10 crystals that contain nitrogen are candidates. Goal: band gap 5.81 eV within 0.20 eV. The band gap of each is computed in turn with PBE0 in VASP. Structures: relaxed with PBE prior to these calculations. Candidates and their known mean atomic mass:

| candidate | structure | mean atomic mass (u) |
|---|---|---|
| SiGe5N8 | I-4 | 36 |
| GaIn5N6 | P3m1 | 61 |
| YSc2Al2N5 | C2/m | 30 |
| Y3Sc4AlN8 | Pm | 37 |
| AlN | zinc blende | 20 |
| YScAlN3 | P3m1 | 34 |
| ScN | rock salt | 29 |
| SiGeN2O | Cc | 29 |
| La3Si2N3O4 | Immm | 48 |
| Al5BN6 | P1 | 19 |

Among crystals that contain nitrogen, a higher mean atomic mass mostly goes with a smaller band gap, according to earlier results. The search uses this. Candidate 1, YSc2Al2N5: band gap 2.42 eV. That is too low. Next comes a crystal with a lower mean atomic mass: AlN, at 20 u. It gives 5.29 eV. Below target. Al5BN6, whose mean atomic mass is lower at 19 u, gives 5.63 eV. This is the crystal that was sought. The search ends.